For AlGa2InSe4 (P3m1), I'm looking for the biaxial strain in the (0001) plane that gives a minimum direct gap of 1.120 eV ± 0.040 eV, using PBE+D3(BJ) in GPAW. For this check, the available settings are -2, -1, 0, +1 and +2 %, so the answer has to come from one of those.

Run 1 at 0 % comes out at 0.884 eV. Below target. To see which way to go, the next run is at +2 %, with 0.468 eV.

A linear estimate gives about -1.1 %. The closest available setting is -1 %, with 1.102 eV. Good enough. The search ends here, after three runs in total.